The task: find one of 10 crystals of three elements whose maximum zone-centre phonon frequency without LO shift is 782 cm⁻¹, within 20 cm⁻¹. We calculate candidates one by one with PBEsol in VASP 6.6.1. Here is the mean nearest-neighbour distance of each candidate, as known from earlier calculations.

\begin{tabular}{lrr}
\hline
candidate & structure & mean nearest-neighbour distance (Å) \\
\hline
GdYN2 & P4/mmm & 2.445 \\
Zr3GeO8 & Amm2 & 1.965 \\
ZnAlGa & P4mm & 2.672 \\
KSnSb & P6\_3mc & 3.107 \\
SnC2O6 & C2 & 1.446 \\
Hg2SnS3 & P-3m1 & 2.754 \\
Ba6GeO8 & Fm-3m & 2.354 \\
B2SbP & P-4m2 & 2.065 \\
MgZn2Au & Heusler & 2.720 \\
MgGaN & P4/nmm & 1.952 \\
\hline
\end{tabular}

The choice follows a trend from earlier results for crystals of three elements: a larger mean nearest-neighbour distance mostly comes with a lower maximum zone-centre phonon frequency without LO shift.

1. We start with SnC2O6. The result is 1124 cm⁻¹.
2. This is too high. So we pick a crystal with a larger mean nearest-neighbour distance: Zr3GeO8, with 1.965 Å. It gives 790 cm⁻¹.

This is within the tolerance of the target, and the search stops after two runs.